### Dependence of the minimum direct gap of TaAlO4 (P-4m2) on pressure

A target minimum direct gap of 3.08 eV, with a tolerance of 0.01 eV, is set for TaAlO4 (P-4m2). The required pressure is located by calculations with PBE in GPAW 26.7.0. Runs are possible only at the following settings: 0, 4, 8, 12 and 16 GPa.

A first run is made at 4 GPa and gives 3.04 eV. The value falls short of the target. Since the direction is not known from a single run, a second run is made at 12 GPa, giving 3.12 eV. A linear estimate from the last two runs places the target at about 8.0 GPa. The run is made at 8 GPa, the nearest available setting, and gives 3.08 eV. The tolerance is met, and the search is concluded after three runs.